# Finding the biaxial strain in the (100) plane that gives TiGa3 (I4/mmm) a set mean nearest-neighbour distance

At which biaxial strain in the (100) plane would the mean nearest-neighbour distance of TiGa3 (I4/mmm) come to 2.7002 Å, within 0.0005 Å? We answered this with PBE runs in CP2K. The available runs covered -0.8, 0, +0.8 and +1.6 % and no other settings.

The search began at 0 %, with a result of 2.6934 Å.
The value was too low. Since stretching a crystal usually moves its atoms apart, the next run used +0.8 %, which gave 2.6969 Å.
Following a straight line through the previous two runs to about +1.55 %, we ran at the nearest setting, +1.6 %, and obtained 2.7001 Å.
The value was within the tolerance, which ended the search.